Target for this series: a lattice parameter c of 10.2941 Å for LiNbO2 (P6_3/mmc), within 0.0070 Å, by adjusting the pressure. Calculations are done with r2SCAN in the unnamed plane-wave code. Only the settings 0, 1.5, 3 and 4.5 GPa were available for the calculations.

Starting at 0 GPa, the calculation yielded 10.4364 Å. The present result is too high, and because pressure usually shortens the lattice parameters, the appropriate side of the range is clear. The next run, at 3 GPa, returned 10.3363 Å. A linear estimate from the last two results places the target near 4.3 GPa. The run at 4.5 GPa, the closest setting available, gave 10.2903 Å. The result agrees with the target of 10.2941 Å within the tolerance, so no further runs are needed. The search took three runs.